### Finding the biaxial strain in the (010) plane that gives Y2HSe2I (Pmm2) a chosen mean nearest-neighbour distance

The question now is at which biaxial strain in the (010) plane the mean nearest-neighbour distance of Y2HSe2I (Pmm2) reaches 2.5139 Å, to within 0.0020 Å. I answer it with PBEsol calculations in Quantum ESPRESSO. The runs I have available cover -3, -1.5, 0, +1.5 and +3 % and nothing in between.

I begin at 0 %, which gives 2.5380 Å. Since the value is too high and stretching a crystal usually moves its atoms apart, I shift to -3 %. The result there is 2.5127 Å. That meets the target 2.5139 Å within the tolerance, and I stop. Interpolating between the runs, I would expect exactly 2.5139 Å at about -2.86 %.